Using HSE06@PBE in GPAW 26.7.0, runs on ZnS (wurtzite) are made at several values of thickness of a film with (10-10) faces until the electron affinity comes to 3.31 eV, within 0.01 eV. The crystal structures were relaxed beforehand with PBEsol. Only the settings 6.6, 9.8, 13.1 and 16.4 Å were available for the calculations.

The series began at 9.8 Å, with a result of 3.25 eV. As the value is too low and the direction is not yet known, a second point was calculated at 16.4 Å. The result was 3.31 eV. The target is thus met within the tolerance, and the search concludes.